At which strain along [11-20] under uniaxial stress does the minimum direct gap of Ca3AsPO8 (R3m) reach 6.39 eV, within 0.01 eV? Calculations with HSE06@PBE in GPAW 26.7.0 can answer this. These calculations start from structures that were already relaxed with PBEsol. Runs were possible at a fixed set of settings only. These were 0, +1, +2 and +3 %.

The search begins at +2 %, with a result of 6.36 eV. This falls short of the target. A single run cannot show the trend, so we test 0 %. It gives 6.43 eV.

Draw a straight line through the last two points. It reaches the target near +1.1 %. At +1 %, the nearest option, the result is 6.39 eV. This is close enough to the target of 6.39 eV. The search stops after three runs.

Here are all the runs from this search, in the order they were carried out.

| strain (%) | minimum direct gap (eV) |
|---|---|
| 2 | 6.36 |
| 0 | 6.43 |
| 1 | 6.39 |